Which biaxial strain in the (001) plane gives CuPd (CsCl type) the wanted in-plane stress

We search for the biaxial strain in the (001) plane that brings the in-plane stress of CuPd (CsCl type) to 1.065 GPa, allowing 0.080 GPa, using MEAM in LAMMPS 22 Jul 2025. Only the settings -2, -1, +1 and +2 % can be computed, and the search is restricted to them.

At +1 %, the first result is 0.468 GPa. The current result is too low, and more stretching needs more tensile stress. The search accordingly continues with +2 % and obtains 1.119 GPa. That meets the target of 1.065 GPa within the tolerance. The search ends after two runs.